Task: find the biaxial strain in the (100) plane at which Zr2SiGeO8 (P-4m2) has a mean nearest-neighbour distance of 1.7276 Å ± 0.0009 Å, using rigid-ion Morse in LAMMPS. Calculations are limited to the settings -1.5, 0, +1.5 and +3 %.

Starting point: −1.5 %, giving 1.7159 Å.

The value so far is too low. Since stretching a crystal usually moves its atoms apart, the next setting is 0 %, which gives 1.7219 Å.

A straight line through the last two results points to roughly +1.4 %. We take +1.5 %, the nearest setting available, and get 1.7278 Å.

The result is close enough to 1.7276 Å, and the search ends here.

Below are the runs described above, in order of execution.

```
strain (%)  mean nearest-neighbour distance (Å)
−1.5                                     1.7159
0                                        1.7219
1.5                                      1.7278
```